# Which biaxial strain in the (0001) plane gives the band gap we want for YAlGaInO6 (R3)

The question for this entry: at which biaxial strain in the (0001) plane does the band gap of YAlGaInO6 (R3) reach 3.43 eV, within 0.01 eV? We answer it with r2SCAN+D3(BJ)-ATM calculations in the unnamed plane-wave code. Calculations can be done at -0.5, 0, +0.5 and +1 %, and at no other setting.

The first run, at 0 %, gives 3.49 eV. We are above the target and do not yet know which way to move. So the next run is at −0.5 %, which gives 3.55 eV. From the last two runs, a straight line predicts the target at roughly +0.50 %. The nearest setting on offer is +0.5 %. It yields 3.42 eV. This is close enough to the target of 3.43 eV, and the search stops after three runs.